Of 12 crystals that contain nitrogen, which reaches a Young's modulus of 490 GPa, within 10 GPa? Calculations with PET-OMAD-S+D3(BJ) in UPET 0.3.1 answer this, one candidate at a time. The table gives the volume per atom of every candidate from earlier calculations.

```
candidate   structure  volume per atom (Å³)
YInB2N4           R3m                10.635
ZnGeN2           R-3m                 9.256
Y2GaInN4        P-42m                15.195
AlGa2N3         I-4m2                10.887
GaInBN3            Cm                10.203
AlGa2N3          P3m1                10.893
AlN         NiAs type                 8.295
ScAl2GaN4        R-3m                 9.086
SiGe5N8           I-4                10.829
MgZn5Al4N8         C2                12.005
ScAl2GaN4         R3m                 9.091
Y5InN6           C2/m                13.692
```

For crystals that contain nitrogen, earlier results link a larger volume per atom to a lower Young's modulus in most cases. The choice follows this rule.

For AlGa2N3 (P3m1), the first candidate, the Young's modulus is 266 GPa. The result lies below the target, so AlN is tried next, as its volume per atom is smaller (8.295 Å³). It gives 485 GPa. This meets the target within the tolerance, so the search ends here with this crystal.